Finding the biaxial strain in the (0001) plane at which Si7C3 (R3m) reaches a given density

In this exercise we look for the biaxial strain in the (0001) plane at which Si7C3 (R3m) has a density of 2.83 g/cm³, within 0.01 g/cm³. The calculations are done with PBE in VASP 6.6.1. Only the settings -1.5, -0.75, 0, +0.75 and +1.5 % are open to calculation, so the search proceeds over this list alone.

Starting at 0 %, we find 2.86 g/cm³. So far the value is too high. Since stretching a crystal usually lowers its density, the next setting should lie on the side that corrects this, and we therefore try +1.5 %, which gives 2.80 g/cm³. A linear estimate from the last two points puts the target at roughly +0.75 %, so the next run is at +0.75 %, the nearest setting we can use. It yields 2.83 g/cm³. At +0.75 % we obtain 2.83 g/cm³, within the tolerance of the target, and the search is complete after three runs.